# A search over crystals of space group I4/mmm that contain arsenic for a target c-axis product of resistivity and mean free path

Take 8 crystals of space group I4/mmm that contain arsenic. We look for a c-axis product of resistivity and mean free path of 22.0 ×10⁻¹⁶ Ω m², with a tolerance of 0.5 ×10⁻¹⁶ Ω m². We calculate one crystal after another with PBE in VASP 6.6.1.

First, the known values. Earlier calculations give each candidate's volume per atom, as listed here.

| candidate | volume per atom (Å³) |
|---|---|
| TaAs2 | 16.959 |
| CaPd2As2 | 19.462 |
| BaRu2As2 | 21.705 |
| SrCo2As2 | 18.366 |
| SrRu2As2 | 20.088 |
| BaPd2As2 | 21.922 |
| LaCo2As2 | 17.423 |
| LaRu2As2 | 19.197 |

Here is a rule of thumb for crystals of space group I4/mmm that contain arsenic. When the volume per atom is larger, the c-axis product of resistivity and mean free path is mostly larger, too. Earlier results support this, and we use it to choose. The first candidate is TaAs2. Its c-axis product of resistivity and mean free path comes out at 7.9 ×10⁻¹⁶ Ω m². The result is too low, so the next volume per atom should be larger. CaPd2As2 has 19.462 Å³. It gives 10.5 ×10⁻¹⁶ Ω m². The value is below the target. Next comes a crystal with a larger volume per atom: BaRu2As2, at 21.705 Å³. Its result is 35.2 ×10⁻¹⁶ Ω m². Fit a line through the two latest results. It suggests a volume per atom of roughly 20.506 Å³. Among the rest, SrRu2As2 is closest with 20.088 Å³. That gives 22.0 ×10⁻¹⁶ Ω m². This meets 22.0 ×10⁻¹⁶ Ω m² within the tolerance. So the search has found its crystal.